**Finding a crystal with a chosen maximum zone-centre phonon frequency without LO shift among crystals of space group Pm-3n**

Which crystal should we pick? The candidates are 12 crystals of space group Pm-3n. The goal is a maximum zone-centre phonon frequency without LO shift of 216.3 cm⁻¹, within 5.0 cm⁻¹. We compute the maximum zone-centre phonon frequency without LO shift of each candidate separately, with PET-OMAD-S in UPET.

To guide the choice, we use the mean atomic mass. It is known for all candidates, as listed below.

| candidate | mean atomic mass (u) |
|---|---|
| V3Pt | 86.98 |
| Al3Pt | 69.01 |
| Ta3Sb | 166.15 |
| AgMo3 | 98.93 |
| MgNb3 | 75.76 |
| Ta3Si | 142.73 |
| V3Si | 45.23 |
| Ti3Sb | 66.34 |
| GaMo3 | 89.39 |
| Mo3Ge | 90.12 |
| Cr3Sn | 68.67 |
| Mo3Si | 78.98 |

Among crystals of space group Pm-3n, a higher mean atomic mass mostly goes with a lower maximum zone-centre phonon frequency without LO shift. This guides our choice.

Candidate one is V3Si, with a result of 353.2 cm⁻¹. Too high, so the next pick has a higher mean atomic mass. That is AgMo3, at 98.93 u, and it comes out at 229.8 cm⁻¹. Above the target, so the next candidate should have a higher mean atomic mass. Ta3Si, at 142.73 u, gives 273.4 cm⁻¹. The value for Ta3Si went the wrong way. A rule of thumb is only a tendency. Clearly the mean atomic mass is not the whole story. We keep searching. Since the value exceeds the target, the next candidate should have a higher mean atomic mass. This is Ta3Sb, at 166.15 u, which yields 218.5 cm⁻¹. So this is the crystal that matches the target of 216.3 cm⁻¹. The search ends.